Among 9 crystals of space group R3m that contain nitrogen, one with an elastic constant C33 of 296.38 GPa, within 8.00 GPa, is sought. Calculations with PBEsol in the unnamed code are run one candidate at a time.

The volume per atom of every candidate is known from earlier calculations. We list them below.

```
candidate,volume per atom (Å³)
Al4GaN5,10.664
In5AsP3N,23.836
TiAlCN,9.326
ZrHfN2,14.672
ZrHf2N4,13.149
ZnGeN2,11.503
Ga2In5N7,14.310
HfAlCN,10.629
ZrAlCN,10.831
```

Among crystals of space group R3m that contain nitrogen, a larger volume per atom mostly goes with a lower elastic constant C33. This follows from earlier results and guides the search.

For Al4GaN5, the first candidate, the calculated elastic constant C33 is 428.13 GPa. Since the value is too high, we move to a larger volume per atom. The candidate is ZrHfN2 (14.672 Å³), which gives 323.37 GPa. Too high. A crystal with a larger volume per atom is next. In5AsP3N has 23.836 Å³ and gives 132.03 GPa. The screening stops here with no hit. By the guiding rule and the data so far, the volume per atom of the wanted crystal should lie between 14.672 Å³ and 23.836 Å³. Among the untried candidates, none has a volume per atom in this window. The closest value came from ZrHfN2: 323.37 GPa.